Task: among 13 crystals that contain indium, find one whose formation energy is -0.48 eV/atom, within 0.10 eV/atom. Candidates are computed one after another. We use PBE in VASP 6.6.1.

The mean nearest-neighbour distances below are taken from earlier calculations, one per candidate.

\begin{tabular}{lr}
\hline
candidate & mean nearest-neighbour distance (Å) \\
\hline
AlGaIn2As4 (Pmm2) & 2.5626 \\
In2AsN (P3m1) & 2.3221 \\
ScInO3 (P6\_3/mmc) & 2.1060 \\
Al3In2As3P2 (Cm) & 2.4521 \\
Al3InO6 (Pm) & 1.8473 \\
InB2P3 (R3) & 2.0784 \\
LaInPdO4 (I4mm) & 2.1700 \\
Sc3InN4 (P4/mmm) & 2.2464 \\
Ca2InAgO4 (P4/mmm) & 2.1762 \\
InPb2BiO6 (Fm-3m) & 2.2798 \\
AlIn3As2P2 (Fmm2) & 2.4963 \\
Al2GaInAsP3 (Cm) & 2.4126 \\
ZnIn2SiO6 (R-3) & 1.9123 \\
\hline
\end{tabular}

The choice rests on earlier results for crystals that contain indium. There, a larger mean nearest-neighbour distance mostly comes with a higher formation energy. The first candidate is LaInPdO4. Its formation energy comes out as -1.73 eV/atom. Too low. The next candidate needs a larger mean nearest-neighbour distance. We take Al3In2As3P2, at 2.4521 Å. The result is -0.41 eV/atom. This matches the target of -0.48 eV/atom. The crystal sought is found after two runs.